This section searches 13 films with (11-20) faces for a crystal with an ionisation energy of 5.322 eV, allowing a deviation of 0.100 eV. Calculations with PBE in VASP are carried out for one candidate after another. The table below lists the band gap of each candidate, taken from earlier calculations.

```
candidate           crystal structure                    film  band gap (eV)
Al4GaSbAs4(11-20)                 R3m                   8.3 Å            1.0
Cd5Te4Se(11-20)                   R3m                   9.2 Å            1.3
YScInN3(11-20)                   P3m1                  10.1 Å            1.0
Mg2ZnCdS4(11-20)                 P3m1                   8.1 Å            2.6
MgBe3O4(11-20)                   P3m1                   5.7 Å            4.1
CuScO2(11-20)                P6_3/mmc                   6.5 Å            2.3
Zn6Cd2SeS7(11-20)                   –  8 Å, Se at the surface            2.2
ZnCd2S3(11-20)                   P3m1                   6.1 Å            1.9
ZnHgO2(11-20)                    P3m1                   6.8 Å            1.2
Al2GaIn2Sb5(11-20)                R3m                   4.5 Å            1.2
Cs2O(11-20)                      R-3m                   6.4 Å            0.6
GaAlN2(11-20)                    P3m1                   6.3 Å            2.2
LuYO3(11-20)                     P3m1                   5.4 Å            2.3
```

Among films with (11-20) faces, a larger band gap has mostly gone with a higher ionisation energy in earlier results, and the search makes use of this.

The first calculation is made for GaAlN2(11-20) and yields 5.828 eV.

Because the last result is too high, the search moves to a crystal with a smaller band gap, namely Cd5Te4Se(11-20) (1.3 eV). The result is 5.389 eV.

This crystal meets the target of 5.322 eV within the tolerance, and the search ends after two runs.